# Selection of crystals that contain aluminium by band gap

Among 16 crystals that contain aluminium, one with a band gap of 2.659 eV, within 0.100 eV, was sought. Candidates were calculated one after another with PBE+D3(BJ), using GPAW. The crystal structures had been relaxed with PBEsol before these calculations. For all candidates, the mean atomic mass was known beforehand:

```
candidate	mean atomic mass (u)
Mg10AlAs (Amm2)	29
Sr3AlN3 (P6_3/m)	47
Al2GaAs3 (Cc)	58
AlGa2In3Sb6 (C2)	103
Al3GaBiSb3 (Pmm2)	91
AlGaSbN (Pmm2)	58
AlSbO4 (P3_121)	35
AlGa2In2As5 (P1)	77
GaAlP2 (Cm)	40
AlGaTlSb3 (P3m1)	111
AlGa2N3 (Cm)	35
AlAg12SiSb2 (Fmm2)	100
AlGa2Sb3 (I-4m2)	89
AlPO4 (P3_221)	20
Al8AsP7 (Cm)	32
Al2Cu (Pmmm)	39
```

Earlier results for crystals that contain aluminium showed that those with a higher mean atomic mass mostly had a smaller band gap, and this guided the choice of candidates.

The calculation for AlGaTlSb3, the starting candidate, gave 0.000 eV. Since the value fell short of the target, the next candidate was Al2GaAs3, with a lower mean atomic mass of 58 u. Its result was 1.481 eV. The value lay below the target, so AlSbO4, with a lower mean atomic mass (35 u), followed. It gave 2.752 eV. With this result the crystal sought was found, and no further candidates were calculated.